This entry documents a search among 12 crystals of space group F-43m for a density of 6.2 g/cm³ (tolerance 0.4 g/cm³), evaluating candidates individually with PBE in VASP 6.6.1. The mean atomic mass, known for all candidates, is given in the table below.

| candidate | mean atomic mass (u) |
|---|---|
| VFeCoSi | 48.5 |
| VFeIrGe | 92.9 |
| NiCuAgBi | 109.8 |
| Zn2AlAg | 66.4 |
| MnFe4CoO8 | 33.2 |
| CaAu5 | 170.8 |
| SrLaNbZnO6 | 48.1 |
| GaAlN2 | 31.2 |
| AlCoAgIr | 96.5 |
| SrCrPbBiSe6 | 103.0 |
| SiSnSe4 | 77.1 |
| HfTiW4 | 160.3 |

The choice of candidate is guided by earlier results for crystals of space group F-43m: where the mean atomic mass is higher, the density is mostly higher as well.

The first candidate is NiCuAgBi, with a density of 10.5 g/cm³. The value is above the target. Next comes a crystal with a lower mean atomic mass: Zn2AlAg, at 66.4 u. Its result is 6.7 g/cm³. A linear estimate from the last two results places the target near a mean atomic mass of 60.7 u. The closest remaining candidate is VFeCoSi, at 48.5 u, which yields 7.1 g/cm³. The result for VFeCoSi moved away from the target, contrary to the rule of thumb. The mean atomic mass therefore does not determine the outcome alone. As the result exceeds the target, the next candidate should have a lower mean atomic mass. MnFe4CoO8, with 33.2 u, yields 5.6 g/cm³. Since the result is below target, SrLaNbZnO6 is chosen for its higher mean atomic mass of 48.1 u. It gives 6.1 g/cm³. The search therefore ends with this crystal, having required five runs in total.